Task: find the biaxial strain in the (0001) plane that brings the mean nearest-neighbour distance of BP (wurtzite) to 1.993 Å. The result may deviate by 0.003 Å. We compute with PBE in SIESTA 5.4.2. Only the following settings can be computed: -2, -1, 0, +1 and +2 %.

The search begins at 0 %. This gives 1.979 Å. The value so far is too low. We know that stretching a crystal usually moves its atoms apart. The next setting is therefore +2 %. It gives 2.005 Å. Draw a straight line through the last two points. It meets the target near +1.1 %. At +1 %, the closest setting, we get 1.994 Å. The target of 1.993 Å is met within the tolerance. The search stops here.